The volume per atom of PtIrWMo (Pmm2) depends on the strain along [001] under uniaxial stress. Runs with SCAN in VASP 6.6.1 are used to find where it comes to 14.362 Å³, within 0.020 Å³. Runs can only be done at -2, -1, 0, +1 and +2 %. Nothing in between is available.

A first run at 0 % gives a value of 14.510 Å³. We know that stretching a crystal usually gives it more volume. With the value so far too high, the next setting to try is -1 %. It gives 14.431 Å³. Joining the last two results by a straight line gives about -1.9 % for the target. At -2 %, the nearest setting, the result is 14.354 Å³. The target of 14.362 Å³ is met within the tolerance, and the search finishes after three runs.

Below, the runs discussed above are listed in the sequence in which they were performed.

| strain (%) | volume per atom (Å³) |
|---|---|
| 0 | 14.510 |
| -1 | 14.431 |
| -2 | 14.354 |